Finding a crystal with a chosen work function among films with (001) faces that contain tellurium

The task is to find, among 10 films with (001) faces that contain tellurium, a crystal with a work function of 4.60 eV give or take 0.03 eV. We work through the candidates one by one, using PBEsol in GPAW 26.7.0. Here are the values of mean nearest-neighbour distance for the candidates, known from earlier calculations.

| candidate | crystal structure | film | mean nearest-neighbour distance (Å) |
|---|---|---|---|
| MnTe2(001) | Pa-3 | 6.3 Å | 2.569 |
| Re2Te3S(001) | – | 13 Å, S at the surface | 2.503 |
| Te11Se(001) | C2 | 17.7 Å | 2.865 |
| Rh3Te4(001) | C2/m | 11.8 Å | 2.580 |
| RhTe2(001) | Pa-3 | 9.6 Å | 2.596 |
| ReTe2(001) | – | 13 Å, Te at the surface | 2.622 |
| LaTe(001) | rock salt | 6.4 Å | 3.187 |
| Ag2Te(001) | P2_1/c | 15.2 Å | 2.767 |
| Re2Te3Se(001) | – | 13 Å, Se at the surface | 2.561 |
| ReTeS(001) | F-43m | 5.0 Å | 2.440 |

Earlier results for films with (001) faces that contain tellurium show that those with a larger mean nearest-neighbour distance mostly have a smaller work function. We use this to guide the choice among the candidates. The search opens with Rh3Te4(001), whose calculated work function is 4.76 eV. That is too high, so next we take a crystal with a larger mean nearest-neighbour distance: ReTe2(001), whose mean nearest-neighbour distance is 2.622 Å. It gives 4.62 eV. This crystal matches the target of 4.60 eV, so the search ends after two runs.